### The share of C replaced by Ge that gives SiC (wurtzite) a chosen mean nearest-neighbour distance

The task is to find the share of C replaced by Ge that brings the mean nearest-neighbour distance of SiC (wurtzite) to 1.94 Å, within 0.02 Å. Each run uses PET-OMat-S in UPET 0.3.1. Runs are possible at 0, 16.7, 50, 83.3 and 100 % only.

The initial setting is 100 %, and the result is 2.42 Å. The first result, from a setting at the end of the range, lies above the target. The remaining settings all lie on one side, and the search picks 50 % from them. This run returns 2.04 Å. The last step moved the right way but not far enough, so the next run goes further, to 16.7 %. It gives 1.95 Å. The value falls within the tolerance of the target, which ends the search.